### Crystals of space group P-6m2 screened for a given basal-plane thermal expansion coefficient at 300 K

This search went through 12 crystals of space group P-6m2 to find one with a basal-plane thermal expansion coefficient at 300 K of 12.9 ×10⁻⁶/K, within 0.4 ×10⁻⁶/K, with the basal-plane thermal expansion coefficient at 300 K obtained for each candidate in turn from PET-OMAD-S calculations in UPET 0.3.1.

For each candidate, the shear modulus was available from previous calculations. These values are listed here.

| candidate | shear modulus (GPa) |
|---|---|
| TiWN2 | 207.6 |
| NbVN2 | 210.2 |
| ZrHfN2 | 149.3 |
| NiCu3 | 61.7 |
| BaScGeH | 28.3 |
| Ta2NbN3 | 196.0 |
| SiSn | 29.6 |
| Al3Pt | 26.1 |
| NiRu2Mo | 106.5 |
| VWN2 | 193.0 |
| LaScO3 | 37.4 |
| TaVN2 | 215.4 |

Among crystals of space group P-6m2, earlier results indicated that the basal-plane thermal expansion coefficient at 300 K was mostly smaller where the shear modulus was higher. The search was guided by this.

1. The calculation for the first candidate, NbVN2, gave 4.9 ×10⁻⁶/K.
2. The value fell short of the target, so the search turned to a crystal with a lower shear modulus, NiRu2Mo at 106.5 GPa. The result was 7.9 ×10⁻⁶/K.
3. That was too low, so a crystal with a lower shear modulus came next: LaScO3, whose shear modulus was 37.4 GPa. It gave 13.9 ×10⁻⁶/K.
4. Drawing a straight line through the last two results gave a shear modulus of about 48.9 GPa for the target. We chose NiCu3, whose shear modulus of 61.7 GPa was nearest among those left, and obtained 12.8 ×10⁻⁶/K.

This crystal met the requirement, and no further candidates were checked.